### Reaching a chosen density of states near the Fermi level in SrMg (CsCl type) by adjusting pressure

The question here concerns SrMg (CsCl type): what pressure brings its density of states near the Fermi level to 0.851 states/eV per atom, give or take 0.006 states/eV per atom? Calculations with PBE, carried out in VASP, provide the answer. For this question we are restricted to runs at 0, 1, 2 and 4 GPa.

The first run, at 0 GPa, gives 0.904 states/eV per atom. The first run already used a setting at one end of the available range, and its value came out too high. Only settings on one side of it are therefore left to try, so the search moves on to 2 GPa, which gives 0.838 states/eV per atom. The results at 0 GPa and 2 GPa fall on either side of the target. A run at 1 GPa, in between, yields 0.870 states/eV per atom. The search ends without a suitable setting. The results for the neighbouring settings 1 GPa and 2 GPa lie on either side of the target of 0.851 states/eV per atom, but neither falls within the tolerance. The closer of the two is 2 GPa, with 0.838 states/eV per atom, and a straight line between the two results would reach the target at about 1.6 GPa.